Which of these 12 crystals that contain phosphorus has an effective electron mass of 0.209 mₑ, within 0.040 mₑ? I answered this with r2SCAN+D3(BJ) calculations in VASP, one candidate after another. I list the band gap of each candidate here, as known from earlier calculations.

| candidate | band gap (eV) |
|---|---|
| PBr2 (P-1) | 2.24 |
| P2Se3 (P2_1/c) | 1.95 |
| AsP2H5O10 (P-1) | 5.05 |
| ZrTiP2Cl2 (Pm) | 1.66 |
| Al4Sb2AsP (P-42m) | 0.98 |
| AlB7P8 (Fmm2) | 0.78 |
| GaIn2As2P (I-4m2) | 0.59 |
| Mg3P2 (P-3m1) | 1.59 |
| AlBPN (P-6m2) | 1.00 |
| B4PN3 (R-3m) | 2.93 |
| AlGePS (P3m1) | 1.12 |
| P2Te2Se (R-3m) | 0.33 |

For crystals that contain phosphorus, earlier results suggest that the effective electron mass is mostly larger when the band gap is larger. I pick the next candidate with this in mind.

1. I start with AlGePS, which gives 0.488 mₑ.
2. The result is too high. Next is P2Te2Se, whose band gap is smaller at 0.33 eV, and it gives 0.080 mₑ.
3. Going by a straight line through the last two results, the target lies near a band gap of 0.58 eV. The closest remaining candidate is GaIn2As2P, at 0.59 eV, which gives 0.044 mₑ.
4. GaIn2As2P did not behave as the rule of thumb predicts and moved the value away from the target. I conclude that the band gap is not everything and continue. To bring the value up I go to a larger band gap: AlBPN at 1.00 eV gives 0.236 mₑ.

I stopped here, since this crystal fits the target of 0.209 mₑ.